The question is which of 11 crystals that contain arsenic has an effective hole mass of 1.48 mₑ, to within 0.01 mₑ. We answer it with TPSS calculations in VASP 6.6.1, one candidate at a time.

For each candidate, the band gap is known from earlier calculations and appears in the table below.

| candidate | structure | band gap (eV) |
|---|---|---|
| Al2SbAs | P-4m2 | 0.82 |
| AlAs | wurtzite | 1.85 |
| MgSnAsP | I2_12_12_1 | 1.00 |
| Al4As3P | Pm | 1.79 |
| AlAs | zinc blende | 1.54 |
| Al2In4As3P3 | Cm | 0.69 |
| Al2InAsP2 | P3m1 | 1.45 |
| CaSiAs2 | I-42d | 0.86 |
| Al3AsP2 | Imm2 | 1.54 |
| Cs3SbAsBr9 | P3m1 | 2.22 |
| Al4SbAs3 | P-43m | 0.83 |

For crystals that contain arsenic, earlier results link a larger band gap to a larger effective hole mass in most cases, which directs the search. We start with Al2InAsP2, whose effective hole mass comes out at 0.27 mₑ. This is too low, so we turn to a crystal with a larger band gap: Cs3SbAsBr9, with 2.22 eV, gives 1.48 mₑ. The result identifies this crystal as the one sought.